The question is which of 10 films with (11-20) faces has an electron affinity of 1.8 eV, to within 0.1 eV. The electron affinity is calculated for one candidate at a time with HSE06@PBE in GPAW. Before these calculations, all structures were relaxed with PBE. The band gap of each candidate is known from earlier calculations:

```
candidate         crystal structure    film  band gap (eV)
Ga2O3(11-20)                    R-3  10.2 Å          3.646
LaAgO2(11-20)                  R-3m   3.8 Å          4.046
Li4CdP2(11-20)                 R-3m   8.7 Å          1.635
Cd2TeSe(11-20)                 P3m1   6.8 Å          2.318
MgBe3O4(11-20)                 P3m1   7.2 Å          5.548
SiSnC2(11-20)                   R3m   6.7 Å          1.083
Al2InP3(11-20)                 P3m1   6.0 Å          1.337
La2WO6(11-20)                   R-3   9.6 Å          4.790
Li2TaNbO6(11-20)                R-3   7.8 Å          4.627
MgZn2CdO4(11-20)               P3m1   6.7 Å          2.822
```

Earlier results for films with (11-20) faces show that those with a larger band gap mostly have a smaller electron affinity, which guides the choice here.

A first run on Ga2O3(11-20) returns an electron affinity of 5.4 eV.

Since that is too high, MgBe3O4(11-20) is run next for its larger band gap (5.548 eV). It gives 1.8 eV.

This crystal meets the target of 1.8 eV, so no further candidates need checking.